Goal: find which of 10 crystals that contain oxygen comes to a band gap of 4.96 eV, within 0.10 eV. I ran PW91 in ABINIT, one candidate after another. Structure relaxation was done earlier with LDA, and I kept those structures here. For each candidate the mean atomic mass is already known and given here.

```
candidate   structure  mean atomic mass (u)
ZrSi2O6          C222                 27.04
Si2GeO6          C222                 24.98
Ba2ZrTiO6       Fm-3m                 50.97
Sr2ZrTiO6       Fm-3m                 41.03
LiNbO3            R3c                 29.57
VO2            rutile                 27.65
BaSrZrTiO6      F-43m                 46.00
Li2TaNbO6          R3                 38.37
TiSi2O6          C222                 22.23
LiTaO3            R3c                 47.18
```

The choice follows a trend seen earlier among crystals that contain oxygen, where a higher mean atomic mass mostly goes with a smaller band gap. For Sr2ZrTiO6, the first one I calculated, the band gap is 2.59 eV. That is too low, so next is a crystal with a lower mean atomic mass: Si2GeO6, with 24.98 u. It gives 4.96 eV. This crystal fits the target within the tolerance, and I stopped the search after two runs.